# Searching crystals that contain zinc for a chosen band gap

We have 11 crystals that contain zinc. We want one with a band gap of 1.93 eV, give or take 0.10 eV. Each candidate is calculated separately with r2SCAN in VASP. Keep in mind how the structures were prepared. They were relaxed earlier with PBE.

Here are the candidates with their mean atomic mass. These values are known in advance.

```
candidate	structure	mean atomic mass (u)
Zn3Se2S	Imm2	64.4
CaZnCu4O6	Pmm2	38.0
MgZn2O3	Ama2	33.8
ZnPt3	Cu3Au type	162.7
Zn2AlNi3	P4/mmm	55.6
MgZnGe2O6	C2/c	33.1
Mg2ZnO3	Immm	27.0
ZnGeAs2	I-42d	72.0
Zn3Hg2O5	R3m	67.7
MgZn2GeO4	P3m1	36.5
ZnSnTe2	I4/mcm	109.8
```

For crystals that contain zinc, a higher mean atomic mass mostly goes with a smaller band gap. Earlier results show this. It helps us pick the next candidate.

Our first choice is CaZnCu4O6. For it we obtain 0.00 eV.

The value lies below the target. The next candidate should have a lower mean atomic mass. Mg2ZnO3 has 27.0 u, and it gives 3.37 eV.

By a straight line through the last two points, the target lies near 31.7 u in mean atomic mass. MgZnGe2O6 (33.1 u) is nearest and gives 3.00 eV.

The target is lower than this. We move to a crystal with a higher mean atomic mass. That is MgZn2GeO4, at 36.5 u. The result is 1.27 eV.

The target is higher than this. We move to a crystal with a lower mean atomic mass. That is MgZn2O3, at 33.8 u. The result is 1.88 eV.

Here we have found the crystal we were looking for. No more candidates need checking.